Finding the biaxial strain in the (0001) plane that gives CdCN2 (R-3m) the wanted in-plane stress

At which biaxial strain in the (0001) plane does the in-plane stress of CdCN2 (R-3m) reach -1.40 GPa, within 0.10 GPa? We answer this with r2SCAN calculations in the unnamed plane-wave code. The choice is restricted to the settings -1, -0.5, +0.5 and +1 %, since runs are possible at these values only.

Our first run is at +0.5 % and gives 0.67 GPa.

It is well established that more stretching needs more tensile stress. With the current value too high, the sensible next choice is -0.5 %, and it yields -0.68 GPa.

A straight line through the last two runs reaches the target at about -1.03 %. The nearest available setting is -1 %, which gives -1.38 GPa.

That is within the tolerance, so the search stops here.